**Selection of crystals that contain fluorine by band gap**

Among 11 crystals that contain fluorine, one is sought whose band gap equals 2.6 eV to within 0.3 eV. Candidates are calculated in turn with HISS, using the unnamed code. Before these calculations, the structures were relaxed with a different method, r2SCAN.

As a guide, the table below gives the mean atomic mass, which is known for every candidate:

```
candidate         mean atomic mass (u)
MnNiF6 (R-3)                        28
CaF2 (Pnma)                         26
BaCoF6 (R-3m)                       39
NiAuF6 (P3)                         46
Ca2SF2 (P-3m1)                      30
GaInF6 (R-3)                        37
MoBiF6 (R-3)                        52
CaF2 (fluorite)                     26
ZrIn2F6 (C2/m)                      48
Ca4Cl5F3 (Pm)                       33
BaYSe2F (P4/mmm)                    81
```

Within crystals that contain fluorine, earlier calculations show that a smaller band gap mostly accompanies a higher mean atomic mass. Candidates are chosen with this in mind.

1. The first candidate is MnNiF6, for which the band gap comes out as 4.4 eV.
2. Being too high, this result points to a crystal with a higher mean atomic mass. The choice falls on GaInF6 (37 u), which yields 8.3 eV.
3. The calculation for GaInF6 does not follow the rule of thumb, as the result moves away from the target. Other factors besides the mean atomic mass are evidently involved, and further candidates are considered. A higher mean atomic mass is called for, as the last value was too high. For ZrIn2F6, with a mean atomic mass of 48 u, the calculation gives 3.6 eV.
4. A straight line through the last two results places the target at a mean atomic mass of about 50 u. Of the remaining candidates, MoBiF6 comes nearest (52 u), and it gives 4.5 eV.
5. The result for MoBiF6 moved away from the target, contrary to the rule of thumb. The mean atomic mass is therefore not the only factor, and the search continues. A higher mean atomic mass is called for, as the last value was too high. For BaYSe2F, with a mean atomic mass of 81 u, the calculation gives 2.7 eV.

Its value lies within the tolerance, and this crystal is accordingly the one that was sought. The search required five runs.